## Pressure needed for a given mean nearest-neighbour distance in NbPbNO2 (P4/mmm)

Target: a mean nearest-neighbour distance of 2.191 Å ± 0.002 Å for NbPbNO2 (P4/mmm). Setting varied: pressure. Method: r2SCAN, run in VASP 6.6.1. Only the settings 0, 3, 6 and 12 GPa are available for runs.

The first run, at 12 GPa, gives 2.152 Å. 6 GPa is chosen next, because the value is too low and pressure usually brings the atoms closer together. It gives 2.170 Å. The last two runs give a linear estimate of about −1.0 GPa. At 0 GPa, the nearest available setting, the result is 2.190 Å. This matches the target of 2.191 Å within the tolerance, so the search ends after three runs.